## Adjusting the biaxial strain in the (001) plane to set the minimum direct gap of Sc3AlGaN5 (I4mm)

The task here is to find the biaxial strain in the (001) plane at which the minimum direct gap of Sc3AlGaN5 (I4mm) comes to 0.21 eV, within 0.01 eV. We answer it by calculation with PBEsol in VASP 6.6.1. Calculations are available only at the following settings: -1.5, -0.75, 0, +0.75 and +1.5 %.

The search starts at 0 %, where the calculation gives 0.23 eV. The value is too high. Since one run alone does not show which way to go, we make a second at -0.75 %, which gives 0.21 eV. This is close enough to the target, and no further run is needed.